**Matching a target density of states near the Fermi level among crystals that contain calcium**

This search uses LAK in VASP to calculate the density of states near the Fermi level of 11 crystals that contain calcium, one at a time, until one comes to 0.40 states/eV per atom within 0.01 states/eV per atom. The geometries come from an earlier relaxation with PBE.

The mean atomic mass of each candidate is already known and is listed below.

| candidate | structure | mean atomic mass (u) |
|---|---|---|
| CaMgSn2 | P4/mmm | 75.45 |
| CaTaFePbO6 | F-43m | 58.01 |
| SrCaCu2Se4 | P4/mmm | 71.33 |
| Ca2Ga3Ag3 | Pm | 76.62 |
| Ca2TiNbO6 | P4/mmm | 31.69 |
| Ca2TiSbO6 | P4/mmm | 34.58 |
| CaCu5 | P6/mmm | 59.63 |
| Ca2ZnPt | Amm2 | 85.15 |
| CaCuTeO | Pmmm | 61.81 |
| Ca2TiTaO6 | P4/mmm | 40.50 |
| Ca2GaAuO4 | P4/mmm | 51.36 |

Among crystals that contain calcium, a higher mean atomic mass has mostly gone with a higher density of states near the Fermi level in earlier results. That is used here to pick candidates. First up is Ca2TiTaO6, which gives 0.23 states/eV per atom. Too low, so the next pick has a higher mean atomic mass. That is CaCu5, at 59.63 u, and it comes out at 0.40 states/eV per atom. This crystal fits the target, and the search ends here.